Using UPET with PET-OMAD-S, the heat capacity at 300 K is calculated for one of 11 crystals that contain gallium after another, until one comes within 0.20 J/(K·mol of atoms) of 20.90 J/(K·mol of atoms).

The mean nearest-neighbour distance of each candidate comes from earlier calculations and is collected in the following table.

```
candidate,mean nearest-neighbour distance (Å)
Sc2GaCu3O6 (C2/m),1.884
GaAlAs2 (P3m1),2.454
Sc2GaInN4 (R-3m),2.212
Al3Ga5Au4 (P-43m),2.608
GaP (wurtzite),2.352
AlGa2Sb3 (I-4m2),2.650
Al2GaSb3 (P3m1),2.654
Ga3SbP2 (I-4m2),2.419
ZnGaInTe4 (I-4),2.667
Sc2GaN3 (I4/mmm),2.145
AlGaCu2Se4 (I-4),2.395
```

In earlier results for crystals that contain gallium, the ones with a larger mean nearest-neighbour distance mostly had a higher heat capacity at 300 K as well. This serves as a guide for the search.

The first crystal calculated is AlGa2Sb3. Its heat capacity at 300 K is 23.57 J/(K·mol of atoms). Too high. Moving to a smaller mean nearest-neighbour distance, the next choice is Sc2GaInN4 (2.212 Å), which yields 20.18 J/(K·mol of atoms). From a straight line through the last two points, the target corresponds to a mean nearest-neighbour distance of roughly 2.305 Å. Among the remaining crystals, GaP with 2.352 Å comes closest. It gives 22.07 J/(K·mol of atoms). After three runs, the search ends without a match. The results so far and the rule that guided the search point to a mean nearest-neighbour distance between 2.212 Å and 2.352 Å, but none of the untried candidates falls in that range. The closest result was that of Sc2GaInN4, at 20.18 J/(K·mol of atoms).